Which of 14 crystals of three elements has a band gap of 5.6 eV, to within 0.2 eV? Calculations with GLLB-SC in GPAW, one candidate at a time, answer this. The geometries used here come from an earlier relaxation with PBEsol.

For every candidate, the mean atomic mass is known in advance and is listed below.

| candidate | structure | mean atomic mass (u) |
|---|---|---|
| ZrHfS4 | P2_1/c | 66 |
| TaInO4 | I4_1/amd | 60 |
| LiTaO3 | R3c | 47 |
| TiSi5N8 | Pm | 21 |
| BaHfN2 | R3m | 86 |
| SiGeO4 | P6_3mc | 27 |
| AlHO2 | Pmn2_1 | 15 |
| HfTi3O8 | Cmmm | 38 |
| SiGeO4 | C222_1 | 27 |
| TaO2F | P4_2/mmc | 58 |
| Sr2ZrO4 | I4/mmm | 47 |
| CsReO4 | I4_1/amd | 64 |
| Sr3CaS4 | Pm-3m | 54 |
| BaSb2O6 | P-31m | 53 |

Among crystals of three elements, a higher mean atomic mass has mostly gone with a smaller band gap in earlier results. We use this to choose the next candidate.

For SiGeO4 (C222_1), the first candidate, the calculated band gap is 7.7 eV. Too high, then, so we look for a higher mean atomic mass and pick LiTaO3 (47 u). The result is 6.4 eV. This is above the target, so we move to a crystal with a higher mean atomic mass, namely Sr3CaS4 (54 u), which gives 4.8 eV. Since the value is too low, a crystal with a lower mean atomic mass comes next. That is BaSb2O6, at 53 u, and it yields 5.7 eV. That makes this the crystal we were after, and the search is complete.